Finding the biaxial strain in the (0001) plane that gives MgZnO2 (P3m1) a chosen strain normal to the plane

This section looks for the biaxial strain in the (0001) plane that gives MgZnO2 (P3m1) a strain normal to the plane of -2.7 %, allowing a tolerance of 0.2 %. The calculations were carried out with WC in GPAW. It should be said that runs could only be carried out at -2, -1, +1 and +2 %, and no intermediate settings were considered.

The first run, at +1 %, gives -1.2 %. It is known that a crystal that is stretched in a plane usually gets thinner across it. As the result up to this point was too high, this pointed towards +2 %, which gave -2.6 %. This is close enough to -2.7 % to meet the tolerance, and so the search ended.